The question is which biaxial strain in the (0001) plane gives Al3InN4 (P6_3mc) a density of 4.30 g/cm³, within 0.01 g/cm³. It was answered by calculations with PET-OMat-S in UPET. Bear in mind that we can only look at 0, +1, +2 and +3 %, since those are the settings for which runs can be done here.

Starting from +3 %, the first result is 4.24 g/cm³. The value so far is too low. Since stretching a crystal usually lowers its density, the next setting to try is +1 %, which gives 4.36 g/cm³. A straight-line estimate through the last two runs lands at about +2.0 %. Since +2 % is the nearest available setting, that was run next, giving 4.30 g/cm³. That meets the target within the tolerance, which ends the search after three runs.